Task: search 9 crystals with the wurtzite structure for a lattice parameter a of 3.58 Å within 0.04 Å, running optB88-vdW in SIESTA for one candidate at a time. The mean atomic mass of each candidate is already known:

```
candidate  mean atomic mass (u)
InN                       64.41
SiSn                      73.40
AlN                       20.49
HgTe                     164.09
CdS                       72.23
InAs                      94.87
SnC                       65.36
CdTe                     120.00
CdSe                      95.69
```

Earlier results for crystals with the wurtzite structure show that a higher mean atomic mass mostly goes with a larger lattice parameter a. This guides the choice.

The search begins with CdSe, giving 4.38 Å.

To bring the value down, we choose a lower mean atomic mass. AlN has 20.49 u and gives 3.14 Å.

Since the value is too low, SnC follows, its mean atomic mass being higher at 65.36 u. It yields 3.63 Å.

A straight line through the last two results puts the target at a mean atomic mass of about 60.78 u. Of the crystals left, InN comes nearest (64.41 u), and it gives 3.59 Å.

This is the crystal sought, found after four runs.